## Ga4SbAs2P (Amm2): finding the strain along [010] under uniaxial stress that gives the wanted mean nearest-neighbour distance

The question here is which strain along [010] under uniaxial stress brings the mean nearest-neighbour distance of Ga4SbAs2P (Amm2) to 2.477 Å, within 0.001 Å. I ran PBE in VASP to find it. The available runs cover -2, -1, 0, +1 and +2 % and nothing in between.

The run at 0 % comes out at 2.464 Å. At this point the value was too low, and it is known that stretching a crystal usually moves its atoms apart. Following that, I tried +1 %, which gave 2.470 Å. The linear estimate from the last two points is +2.2 %. I take +2 % as the nearest available setting. It gives 2.477 Å. That is close enough, so no further runs were needed.